**Matching a target band gap across crystals that contain indium**

Among 10 crystals that contain indium, we look for a band gap of 0.987 eV, within 0.040 eV. One candidate at a time, PBE+D3 calculations in ABINIT give the band gap. We relax the crystal structures with PBE before these calculations.

The following table gives the mean atomic mass, known in advance, for each candidate.

```json
[
  {"candidate": "Ga3InN4", "structure": "P3m1", "mean atomic mass (u)": 48},
  {"candidate": "Cs2InAgCl6", "structure": "Fm-3m", "mean atomic mass (u)": 70},
  {"candidate": "AlGaIn2P4", "structure": "Pm", "mean atomic mass (u)": 56},
  {"candidate": "Na2AlInSi4O12", "structure": "C2", "mean atomic mass (u)": 25},
  {"candidate": "Al2InSb3", "structure": "Imm2", "mean atomic mass (u)": 89},
  {"candidate": "AlGaIn2As2P2", "structure": "Pm", "mean atomic mass (u)": 67},
  {"candidate": "In4SbAs3", "structure": "P-43m", "mean atomic mass (u)": 101},
  {"candidate": "AlGaIn2S6", "structure": "R3", "mean atomic mass (u)": 52},
  {"candidate": "AlInS3", "structure": "R3c", "mean atomic mass (u)": 48},
  {"candidate": "CsRbInAgCl6", "structure": "F-43m", "mean atomic mass (u)": 65}
]
```

We choose candidates using a trend from earlier results for crystals that contain indium: where the mean atomic mass is higher, the band gap is mostly smaller.

1. We begin with AlGaIn2As2P2 and obtain a band gap of 0.448 eV.
2. Since the value is too low, we try AlGaIn2P4, which has a lower mean atomic mass (56 u). It gives 1.059 eV.
3. Since the value is too high, we try CsRbInAgCl6, which has a higher mean atomic mass (65 u). It gives 0.995 eV.

That makes this crystal the one we want, and we stop here.